For Ge2PbSe3 (P-3m1), the biaxial strain in the (0001) plane is sought at which a mean nearest-neighbour distance of 2.903 Å is obtained, with a tolerance of 0.001 Å. All runs were carried out with MACE-MPA-0 in MACE. Only the settings -0.8, 0, +0.8 and +1.6 % could be sampled in the runs.

Starting at 0 %, the calculation yields 2.888 Å. Because stretching a crystal usually moves its atoms apart, and the current value is too low, the search was moved to +0.8 %. There, 2.895 Å was obtained.

The straight line through the two latest values crosses the target at roughly +1.71 %. Accordingly, +1.6 % is chosen as the nearest available setting, and 2.903 Å is obtained. This result meets the target within the tolerance. The search was accordingly concluded, three runs having been made in all.